Which of 13 crystals of two elements has a volume per atom of 17.0 Å³, within 0.9 Å³? To find out, we calculate the volume per atom with PBE in VASP 6.6.1, one candidate at a time.

The mean atomic mass is already known for every candidate and is listed in the table below.

```
candidate	structure	mean atomic mass (u)
SrLi3	Pmmm	27.11
LiCu	P4/mmm	35.24
Ca3Zr	Cu3Au type	52.86
Si4B	I4_1/a	24.63
Cd3O	R32	88.31
InAg2	P6/mmm	110.19
B2P3	P6mm	22.91
Rb2Ge3	I4_132	77.77
Ge5F	F-43m	63.69
Al3Rh2	P-6m2	57.35
BeS	P6_3/mmc	20.54
TaH5	P-62m	31.00
Al3C	I4/mmm	23.24
```

To choose among the candidates, we relied on a trend seen in earlier results for crystals of two elements: a higher mean atomic mass mostly goes with a larger volume per atom.

The calculation for Cd3O, the first candidate, gives 19.7 Å³. That lies above the target, so we move to Rb2Ge3, which has a lower mean atomic mass of 77.77 u. The calculation gives 33.8 Å³. Against the rule of thumb, Rb2Ge3 takes us further from the target. The mean atomic mass is clearly not the whole story, but the search goes on. Since we are above the target, we look for a lower mean atomic mass. For BeS it is 20.54 u, and the result is 17.7 Å³. This crystal is therefore the one we set out to find, with 17.0 Å³ as the target, and no further candidates needed checking.